## Selecting among crystals of four elements by effective hole mass

The aim here is to find which of 10 crystals of four elements has an effective hole mass of 0.303 mₑ within 0.070 mₑ, calculating the effective hole mass with r2SCAN in VASP 6.6.1 for one candidate at a time.

The table below lists the band gap of each candidate, as known from earlier calculations.

| candidate | structure | band gap (eV) |
|---|---|---|
| Zn2CdTe2Se | Cm | 1.23 |
| ZrHf2GeO8 | Cmmm | 3.04 |
| Zn2CdHgTe4 | Cm | 0.81 |
| MgZnCd3Te5 | R3m | 1.35 |
| ZnCdHgSe3 | Cm | 0.56 |
| AlInCu2S4 | P-3m1 | 1.46 |
| CaCdSn2O6 | R3 | 2.51 |
| Al2GaInP4 | Pm | 1.84 |
| Sr2CaAsBr3 | P4/mmm | 1.80 |
| Mg2Hg3Te4Se | Imm2 | 0.50 |

Earlier results for crystals of four elements show that those with a larger band gap mostly have a larger effective hole mass, and this guided the choice of candidates. For Sr2CaAsBr3, the first candidate, the calculated effective hole mass is 0.398 mₑ. The value is too high, which points to a crystal with a smaller band gap, and AlInCu2S4, whose band gap is 1.46 eV, yields 0.770 mₑ. That AlInCu2S4 moves the result away from the target shows that the band gap is not the only factor at work, and the search carries on. Since the result lies above the target, the next candidate has a smaller band gap. It is Zn2CdHgTe4, at 0.81 eV, and it gives 0.168 mₑ. Drawing a straight line through the last two points gives a band gap of roughly 0.96 eV for the target, and the nearest remaining candidate, Zn2CdTe2Se (1.23 eV), yields 0.242 mₑ. That matches 0.303 mₑ within the tolerance, so this crystal is the one being looked for.